We sought the biaxial strain in the (001) plane at which the volume per atom of Si5SnC6 (Cm) reaches 10.73 Å³, within 0.03 Å³, using PBE calculations in CP2K. Only the settings -3, -2, -1 and 0 % are accessible in the present set of runs.

We started at 0 %, which gives 11.35 Å³. At this stage the result was too high. It is known that stretching a crystal usually gives it more volume, so -1 % was chosen next, giving 11.14 Å³. Linear estimation from the last two results places the target near -3.0 %, so we ran -3 %, which yields 10.75 Å³. No further settings were tried, as this value falls within the tolerance. The search thus required three runs.